**Bulk modulus among crystals of three elements**

Among 12 crystals of three elements, one with a bulk modulus of 156.8 GPa, within 5.0 GPa, was sought. Candidates were calculated one after another with rev-vdW-DF2, using CP2K 2026.2. The mean nearest-neighbour distance of each candidate, known from earlier calculations, was as follows.

| candidate | structure | mean nearest-neighbour distance (Å) |
|---|---|---|
| BaLiBi | P-6m2 | 3.1429 |
| LiGaS2 | I-42d | 2.3368 |
| WMo3S8 | P6_3/mmc | 2.4098 |
| SrZrN2 | R-3m | 2.3770 |
| HfTeSe | P3m1 | 2.7558 |
| WSeS | P-6m2 | 2.4848 |
| HfSiC2 | P-6m2 | 2.0088 |
| Si2GeC | P-4m2 | 2.0876 |
| Sn5Te4Se | I4/mmm | 3.1494 |
| ZrTiC2 | P4/mmm | 2.2636 |
| SrHfO3 | cubic perovskite | 2.2248 |
| TaMoS4 | P-6m2 | 2.4424 |

The search was guided by a trend seen earlier for crystals of three elements: where the mean nearest-neighbour distance was larger, the bulk modulus was mostly lower. BaLiBi was calculated first. Its bulk modulus was 27.2 GPa. To raise the value, TaMoS4 was calculated next, its mean nearest-neighbour distance being 2.4424 Å and thus smaller. The result was 62.3 GPa. The value lay below the target, so Si2GeC, with a smaller mean nearest-neighbour distance (2.0876 Å), followed. It gave 114.0 GPa. Since the value fell short of the target, the next candidate was HfSiC2, with a smaller mean nearest-neighbour distance of 2.0088 Å. Its result was 155.0 GPa. The search ended here, since this was the crystal that had been sought.